## Finding the biaxial strain in the (100) plane that gives Ta2O5 (Cmmm) a target volume per atom

Which biaxial strain in the (100) plane gives Ta2O5 (Cmmm) a volume per atom of 13.896 Å³, within 0.010 Å³? We address this with r2SCAN+rVV10 calculations in VASP. Calculations are available only at -0.5, 0, +0.5 and +1 %.

We begin with 0 %, which gives 13.803 Å³. The current result is too low. It is known that stretching a crystal usually gives it more volume. This points to +1 %, which yields 13.983 Å³.

A linear estimate places the target near +0.52 %. The closest available setting is +0.5 %. The run gives 13.893 Å³. This is within the tolerance, so no further run is needed.